Which thickness of a film with (111) faces brings the density of states near the Fermi level of Pd (fcc) to 2.50 states/eV per atom, within 0.01 states/eV per atom? Calculations with LDA in GPAW can answer this. Before these calculations, the structures were relaxed with a different method, r2SCAN. Please keep in mind that only 4.5, 8.9, 13.4 and 17.9 Å can be computed. Intermediate settings are not accessible.

At 8.9 Å, the calculation gives 2.43 states/eV per atom. That is too low, and a single run does not show which way to go, so the next run was at 17.9 Å. It gave 2.31 states/eV per atom. That moved away from the target. Going in the opposite direction, to 4.5 Å, gave 2.50 states/eV per atom. This meets the target within the tolerance. The search is complete after three runs.